### Search among crystals of space group Pmmm for a target density

This search looked among 11 crystals of space group Pmmm for one with a density of 9.730 g/cm³, within 0.070 g/cm³, calculating one candidate after another with MEAM in LAMMPS 22 Jul 2025.

The table below lists the known mean atomic mass of each candidate.

```
candidate   mean atomic mass (u)
MnFe2Co                    56.39
Co3Pd                      70.80
Fe6Co5Ni                   57.37
Ni3Pd                      70.62
Mn2Fe4CoNi                 56.36
MnCoNi2                    57.81
MnCo3                      57.93
Al7Co                      30.98
Cu3Pt                      96.43
CoCu3                      62.39
Mn2Fe3Co3                  56.78
```

Among crystals of space group Pmmm, earlier results had shown that the density was mostly higher where the mean atomic mass was higher. The candidates were picked with this in mind.

1. For CoCu3, the first candidate, the density came out as 8.802 g/cm³.
2. Being too low, the result pointed to a higher mean atomic mass. Ni3Pd (70.62 u) was calculated next and gave 9.732 g/cm³.

The crystal sought had been found, after two runs.